### Sifting through crystals of space group Pmn2_1 in pursuit of a given bulk modulus

We look for a crystal with a bulk modulus of 67.5 GPa, within 7.0 GPa, among 13 crystals of space group Pmn2_1, calculating one candidate after another with PET-MAD-S 1.6 in UPET 0.3.1.

Here are the candidates alongside their mean nearest-neighbour distance, as found in earlier calculations.

| candidate | mean nearest-neighbour distance (Å) |
|---|---|
| TiWO5 | 1.7982 |
| Sr2LiInSb2 | 3.0470 |
| TaPtSi2 | 2.5459 |
| OsSbP | 2.4473 |
| ZnHgS2 | 2.3871 |
| ZrTiSn2 | 2.8218 |
| VWCN | 2.1322 |
| CuInS2 | 2.3473 |
| InCuSe2 | 2.4595 |
| CdHgS2 | 2.5487 |
| CsPbIBr2 | 3.1828 |
| Pd2SiSn | 2.5388 |
| SiCN2 | 1.5435 |

The choice is guided by what earlier results show for crystals of space group Pmn2_1: those with a larger mean nearest-neighbour distance mostly have a lower bulk modulus.

We start with Sr2LiInSb2, which gives 30.9 GPa.

Too low, so we turn to a smaller mean nearest-neighbour distance, choosing CdHgS2 (2.5487 Å), which gives 57.3 GPa.

From the last two results, the linear estimate is a mean nearest-neighbour distance of about 2.3562 Å. CuInS2 comes nearest among those not yet tried, with 2.3473 Å, and gives 64.0 GPa.

This is the crystal being sought, so the search ends here.